We look for a crystal with a work function of 4.79 eV, allowing 0.06 eV. There are 16 candidates, all films that contain silicon. The calculations use PBEsol in the unnamed plane-wave code, one candidate at a time. Each candidate has a known mean nearest-neighbour distance from earlier calculations. See the table.

```
candidate      crystal structure                     film  mean nearest-neighbour distance (Å)
PdPtSiGe(010)             Pmc2_1                   18.3 Å                                 2.44
TiSiGe(110)                 F222                    4.2 Å                                 2.50
Si6GeC(11-20)                R3m                    7.4 Å                                 2.17
YRu2Si2(100)              I4/mmm                    8.3 Å                                 2.49
NiSi(110)                   Pnma                    7.0 Å                                 2.21
PdSi(010)                   Pnma                    6.9 Å                                 2.37
HfTiSi2(100)              Pmn2_1                    9.2 Å                                 2.49
BaPt4Si4(100)               I4/m                    8.4 Å                                 2.45
LaFeSi(100)               P4/nmm                    8.1 Å                                 2.43
Si3C(11-20)                  R3m                    6.8 Å                                 1.98
ZrReSi(10-10)              P-62m                    6.0 Å                                 2.55
Ni3Si(311)            Cu3Au type                    4.2 Å                                 2.24
W2MoSi6(001)                C222                    6.6 Å                                 2.51
CoPtSi2(010)              Pmc2_1                   17.7 Å                                 2.28
SiC3N4(010)                    –  11 Å, Si at the surface                                 1.45
NbMnSi2(001)                P2_1                    9.5 Å                                 2.38
```

The rule for films that contain silicon is simple. A larger mean nearest-neighbour distance mostly comes with a smaller work function. So mean nearest-neighbour distance guides the search. We begin with NbMnSi2(001) and get 3.46 eV. The result is below the target. We pick a crystal with a smaller mean nearest-neighbour distance. This is Si3C(11-20), at 1.98 Å. It gives 4.81 eV. The result meets 4.79 eV. This is the crystal we sought, found after two runs.